Which of the crystals of space group Pm has the wanted bulk modulus

Here, 10 crystals of space group Pm are candidates, and the task is to find one whose bulk modulus is 40.8 GPa, within 4.0 GPa. Bulk modulus is calculated for each in turn with PET-OMAD-S in UPET.

Each candidate's mean nearest-neighbour distance, known from earlier calculations, is given in the following table.

| candidate | mean nearest-neighbour distance (Å) |
|---|---|
| Mg2Hg2Te3Se | 2.7005 |
| Al3GaSb3P | 2.5165 |
| Al3GaInB3N8 | 1.7140 |
| Ba4I5Cl3 | 3.2292 |
| AlGaIn2Sb3As | 2.6316 |
| AlGa3Sb3P | 2.5087 |
| ZnIn2SnN4 | 2.0699 |
| HfTi3Si2Ge2 | 2.5327 |
| MgZn2CdTe4 | 2.6764 |
| Li6CrSiO8 | 1.7318 |

Guiding the choice here is a trend from earlier results for crystals of space group Pm, in which a larger mean nearest-neighbour distance mostly comes with a lower bulk modulus. Starting with AlGa3Sb3P, the bulk modulus comes out as 54.5 GPa. AlGaIn2Sb3As follows, as its mean nearest-neighbour distance of 2.6316 Å is larger and the last result was too high. The result is 47.5 GPa. Using a straight line through the last two results, the target mean nearest-neighbour distance is about 2.7492 Å. Among the remaining candidates Mg2Hg2Te3Se is closest, at 2.7005 Å, and yields 38.2 GPa. That value lies within the tolerance, and the search among crystals ends here after three runs.